This memo describes a search for the biaxial strain in the (001) plane at which Cs2SnI3Br3 (Fmm2) has a volume per atom of 45.453 Å³, with a tolerance of 0.050 Å³. The calculations use PBE in VASP. Calculations are available only at the following settings: 0, +0.75, +1.5 and +2.25 %.

The starting point is +1.5 %. The result there is 45.117 Å³. The value so far is too low. Since stretching a crystal usually gives it more volume, the next run uses +2.25 %, which gives 45.432 Å³. This meets the tolerance, and the search is complete after two runs.